**Finding the pressure at which In2AgSn2 (Fmm2) reaches a wanted lattice parameter b**

We look for the pressure at which In2AgSn2 (Fmm2) has a lattice parameter b of 5.1905 Å (to within 0.0060 Å), using PBEsol in VASP. Runs can be performed at 0, 1, 2 and 4 GPa, but not at any intermediate setting.

At 0 GPa, the first result is 5.3161 Å. Given that pressure usually shortens the lattice parameters, we step from a result that is too high to 1 GPa. There we find 5.2806 Å. Drawing a straight line through the latest two points puts the target near 3.5 GPa. At 4 GPa, the closest setting, the result is 5.1892 Å. The result falls within the tolerance, and no further runs are needed.